## Finding the biaxial strain in the (001) plane that gives NaZnF3 (Pnma) a chosen density

For NaZnF3 (Pnma), I searched for the biaxial strain in the (001) plane that gives a density of 4.32 g/cm³ within 0.01 g/cm³, using calculations with r2SCAN in VASP. The settings available to me were -3, -1.5, 0, +1.5 and +3 %, and no others.

At 0 %, where I began, the value came out as 4.18 g/cm³. Because stretching a crystal usually lowers its density, and my value was too low, I tried -1.5 % next and obtained 4.25 g/cm³. A straight line through the last two runs reaches the target at about -3.0 %. The nearest setting I could use was -3 %, and it gave 4.32 g/cm³. Since this lies within the tolerance, I took it as the final result and stopped.